# Matching a required density of states near the Fermi level within a set of films with (100) faces that contain sulfur

The aim is to find, among 8 films with (100) faces that contain sulfur, one with a density of states near the Fermi level of 0.65 states/eV per atom to within 0.01 states/eV per atom. I compute the density of states near the Fermi level for one candidate at a time using PBE in the unnamed plane-wave code.

For each candidate, earlier calculations provide the mean nearest-neighbour distance, which I list below.

| candidate | crystal structure | film | mean nearest-neighbour distance (Å) |
|---|---|---|---|
| V2SO3(100) | – | 9 Å, S at the surface | 1.9164 |
| ZnCu2PbS4(100) | I-4 | 8.3 Å | 2.3163 |
| CaMn5S6(100) | C2/m | 11.1 Å | 2.4618 |
| Ir2SO3(100) | – | 9 Å, S at the surface | 2.0138 |
| Ti2SeS(100) | Imm2 | 5.0 Å | 2.4738 |
| La2NiS4(100) | I4/mmm | 4.7 Å | 2.5049 |
| Ir5S2O8(100) | – | 11 Å, S at the surface | 2.0070 |
| CoMo2S4(100) | C2/m | 11.3 Å | 2.2799 |

Since earlier results for films with (100) faces that contain sulfur mostly pair a larger mean nearest-neighbour distance with a higher density of states near the Fermi level, I use the mean nearest-neighbour distance to pick which candidate to try.

A first calculation for Ir2SO3(100) yields 0.53 states/eV per atom.

The value lies below the target, so I select CoMo2S4(100), with a larger mean nearest-neighbour distance of 2.2799 Å. I find 0.61 states/eV per atom.

A straight line through the last two results puts the target at a mean nearest-neighbour distance of about 2.4130 Å. Of the remaining candidates, CaMn5S6(100) (2.4618 Å) comes closest and gives 0.44 states/eV per atom.

The result for CaMn5S6(100) moved away from the target, against the rule of thumb, so the mean nearest-neighbour distance is not all that matters. With the result below the target, I move to La2NiS4(100), whose mean nearest-neighbour distance of 2.5049 Å is larger. The calculation gives 0.65 states/eV per atom.

This crystal matches the target of 0.65 states/eV per atom within the tolerance, so it is the one I was looking for. The search took four runs.